Selecting among crystals of space group Pmm2 by density

Among 10 crystals of space group Pmm2, the one with a density of 9.404 g/cm³, within 0.200 g/cm³, was sought by calculating one candidate after another with SevenNet-l3i5 in SevenNet 0.13.0. The candidates are listed below together with their mean atomic mass, known in advance.

```
candidate,mean atomic mass (u)
HfSnPb2O6,80.76
SiC,20.05
Al3BSb2As2,60.64
NaScZr2O6,34.64
Zn4PdPt3,119.15
Li2HfTa,93.33
CaSn2PbO6,58.07
La2MnCoSiGe,82.07
AlGaSbAs,73.35
Al4SbAsP2,45.82
```

The choice of candidates was guided by a trend seen earlier for crystals of space group Pmm2: where the mean atomic mass is higher, the density is mostly higher as well.

SiC is taken first, and its density comes to 3.011 g/cm³. To raise the value, the search moves to a higher mean atomic mass and takes HfSnPb2O6 (80.76 u), which gives 9.317 g/cm³. This is the crystal that was sought, and the search ends here.